LaCd2Ru2B (P4/mmm): finding the biaxial strain in the (001) plane that gives a chosen mean nearest-neighbour distance

Which biaxial strain in the (001) plane puts the mean nearest-neighbour distance of LaCd2Ru2B (P4/mmm) at 2.466 Å, within 0.001 Å? Calculations with PBEsol in the unnamed plane-wave code settle it. Runs are only available at 0, +1.5, +3 and +4.5 %.

First run at 0 %, result 2.451 Å.

So far the result is too low. Because stretching a crystal usually moves its atoms apart, the setting moves to +1.5 %, which gives 2.458 Å.

A linear estimate from the last two runs points to about +3.2 %, so I ran the nearest setting, +3 %: 2.467 Å.

Close enough to 2.466 Å, so that ends the search after three runs.